## Target ionisation energy within films with (100) faces

Which of 11 films with (100) faces has an ionisation energy of 3.9 eV, within 0.1 eV? The ionisation energy is calculated with optB88-vdW in CP2K 2026.2, one candidate at a time. Before these calculations, each structure was relaxed with PBE.

Candidates and their band gap, known from earlier calculations:

```
candidate         crystal structure                    film  band gap (eV)
ZnGeN2(100)                  Pna2_1                  11.0 Å          1.029
Cd2SnF6(100)                 I4/mmm                   5.9 Å          1.739
SrZnPF(100)                       –  8 Å, Zn at the surface          1.201
Pt3Ge2(100)                    Cmcm                   3.5 Å          0.207
Sr2MgZnP2F2(100)                  –  8 Å, Mg at the surface          0.719
Cd4PbSe5(100)                  Imm2                   8.9 Å          1.222
Na6PbO5(100)                   I4mm                   7.8 Å          0.145
Sr2ZnCdP2F2(100)                  –  8 Å, Cd at the surface          0.428
ZrHfO4(100)                   I-4m2                   6.0 Å          3.712
ZnAg2SiSe4(100)                 I-4                  15.0 Å          1.012
SiGe4(100)                     C2/m        17.4 Å, H-capped          0.620
```

Earlier results for films with (100) faces show that those with a larger band gap mostly have a higher ionisation energy. This guides the choice here.

For Pt3Ge2(100), the first candidate, the result is 5.2 eV. Too high. Next comes Na6PbO5(100), with a smaller band gap of 0.145 eV, giving 3.9 eV. This crystal is the one looked for, found after two runs.